The aim is to find, among 8 crystals of three elements, a crystal whose density of states near the Fermi level equals 0.965 states/eV per atom to within 0.020 states/eV per atom. Candidates are evaluated successively by MVS calculations with VASP 6.6.1. All calculations were performed on structures previously relaxed at the PBEsol level. The candidates and their known mean atomic mass are listed as follows.

```
candidate	mean atomic mass (u)
CaCo2Si2 (I4/mmm)	43
MgMn2Co (F-43m)	48
FeNiPd2 (P4/mmm)	82
Co2AuSn (P4/mmm)	108
Cu3SbS4 (P-43m)	55
CrCo2Ge (Heusler)	61
YFe2Ge2 (I4/mmm)	69
Mn2CdCo (F-43m)	70
```

The choice of the next candidate is informed by earlier results for crystals of three elements, in which the density of states near the Fermi level tends to be higher where the mean atomic mass is higher.

The first candidate is Co2AuSn, with a calculated density of states near the Fermi level of 1.165 states/eV per atom. With the result too high, Mn2CdCo is selected for its lower mean atomic mass (70 u). Its calculated value is 0.965 states/eV per atom. With this result, the desired crystal has been found after two runs in total.